This record follows a search for the share of Cd replaced by Zn that brings the lattice parameter c of CdSnO2 (Cm) to 5.40 Å, within 0.02 Å. All runs used SevenNet-l3i5+D3(BJ) in SevenNet. Keep in mind that runs exist for 0, 33.3, 66.7 and 100 % only.

The search begins with a run at 0 %. The result is 5.52 Å.

The first run was made at an extreme setting, and the result was above the target. Only one side of the range is left to try. With 33.3 % the value is 5.40 Å. This meets the target within the tolerance. In total the search took two runs.